At which pressure does the change in volume per atom of Al (fcc) equal -2.9 %, within 0.2 %? Calculations with r2SCAN in GPAW 26.7.0 settle it. The search is limited to 1.5, 3, 4.5 and 6 GPa. Runs cannot be made at any other setting.

The first run is at 1.5 GPa. It gives -1.6 %. No setting lies past the one used first. That first value was too high. The search can therefore move in one direction only. It moves to 3 GPa, which gives -3.0 %. This is within the tolerance. The search ends.